## A target band gap among crystals that contain germanium

For 9 crystals that contain germanium, PBEsol calculations in Quantum ESPRESSO determine the band gap one crystal at a time until one matches 3.66 eV within 0.10 eV. All structures use geometries that PBE relaxed beforehand.

We already know the mean atomic mass of every candidate, as the following table shows.

```
candidate  structure  mean atomic mass (u)
GeSn3O8         C2/m                  46.4
Zr2SiGe         Pmmm                  70.8
SiGeO4            P3                  27.5
HfGeO4         P-4m2                  52.5
MgGeSn2O6         R3                  43.0
Ge3Sb4         Fd-3m                 100.7
GePb6C5           Cm                 114.7
Si2Ge           P3m1                  42.9
Al2CdGeO6         R3                  33.5
```

Earlier results for crystals that contain germanium show that those with a higher mean atomic mass mostly have a smaller band gap. This guides the choice among the candidates. We start with Ge3Sb4, whose band gap comes out as 0.00 eV. The result falls short of the target. We pick SiGeO4, with a lower mean atomic mass of 27.5 u, and obtain 3.60 eV. This crystal reaches the target of 3.66 eV within the tolerance, and the search stops.